### A survey of crystals that contain aluminium for a chosen band gap

We seek, among 8 crystals that contain aluminium, a crystal whose band gap equals 3.0 eV to within 0.1 eV, calculating the band gap of each candidate in turn with GPAW using LDA. All crystals were first relaxed at the r2SCAN level, and these structures were then used throughout.

The table below gives the mean atomic mass of each candidate, which is known beforehand.

| candidate | mean atomic mass (u) |
|---|---|
| AlIn3N4 (Cm) | 53.4 |
| GaAl3N4 (Cm) | 25.8 |
| GaAlAs2 (P1) | 61.6 |
| LaAl2BiO6 (Imm2) | 49.8 |
| AlGa2B3N6 (Cm) | 23.6 |
| Al8Bi3Sb3P2 (P3m1) | 79.4 |
| Ti3Al (P6_3/mmc) | 42.6 |
| Al2BP3 (I-4m2) | 26.3 |

The choice of candidates was guided by earlier results for crystals that contain aluminium, in which a higher mean atomic mass is mostly accompanied by a smaller band gap.

1. The search starts with Al2BP3, for which the calculation gives 0.8 eV.
2. Because the last value is too low, AlGa2B3N6 is chosen next for its lower mean atomic mass of 23.6 u, yielding 3.0 eV.

The crystal thus satisfies the requirement, and the search concluded after two runs.